### Share of Se replaced by S and the band gap of MoSe2 (single layer)

At which share of Se replaced by S does the band gap of MoSe2 (single layer) reach 1.48 eV, within 0.01 eV? PBE calculations in the unnamed code answer this. The entries for this crystal cover 0, 16.7, 66.7, 83.3 and 100 % and no other settings.

The first run, at 83.3 %, gives 1.63 eV. The value is above the target. With one point the direction is unknown, so the next run is at 16.7 %, giving 1.49 eV. This satisfies the tolerance. No more settings are tried.